For NbMoN2 (Cm), the biaxial strain in the (001) plane giving a volume per atom of 10.39 Å³, within 0.03 Å³, was sought. The runs used PBEsol in Quantum ESPRESSO 7.5. Runs were available for -2, -1, 0, +1 and +2 %, and only for these.

The first run, at 0 %, gave 10.17 Å³. It is known that stretching a crystal usually gives it more volume. With the value too low, +1 % was chosen next and gave 10.31 Å³. A linear estimate from the last two runs put the target at about +1.6 %. The run was made at +2 %, the closest setting available, and gave 10.45 Å³. For the target of 10.39 Å³, the search stopped at the neighbouring settings +1 % and +2 %, whose results lay on opposite sides of it and outside the tolerance. Of these, +2 % came closer, with 10.45 Å³. A straight-line estimate between the two gave about +1.6 %.